The task is to find, among 13 crystals that contain molybdenum, one whose density is 9.599 g/cm³ to within 0.200 g/cm³. Each candidate is calculated separately with PBE in VASP. For all candidates, the mean atomic mass is known in advance:

| candidate | mean atomic mass (u) |
|---|---|
| TiMo3Si8 (P4/mmm) | 47 |
| SrMo2 (R3m) | 93 |
| MoH4 (P-1) | 20 |
| MoH5 (F-43m) | 17 |
| WMo2Ge6 (Fmmm) | 90 |
| ScMo3 (Cu3Au type) | 83 |
| Ta4Mo (P4/mmm) | 164 |
| Cr2MoSi6 (C222) | 41 |
| Mo3H (Pmmm) | 72 |
| Ru5Mo (P-6m2) | 100 |
| TaGaMo3 (P6_3/mmc) | 108 |
| MoH3 (P6_322) | 25 |
| MoSb2C3 (P6/mmm) | 63 |

For crystals that contain molybdenum, earlier results show that mean atomic mass and density mostly rise together: a higher mean atomic mass usually means a higher density. The choice follows from this.

For the first candidate, MoSb2C3, the calculation gives 6.861 g/cm³. The value falls short of the target, which points to a crystal with a higher mean atomic mass. TaGaMo3 has 108 u, and its calculation gives 9.704 g/cm³. This is the crystal we were looking for, so the search ends here.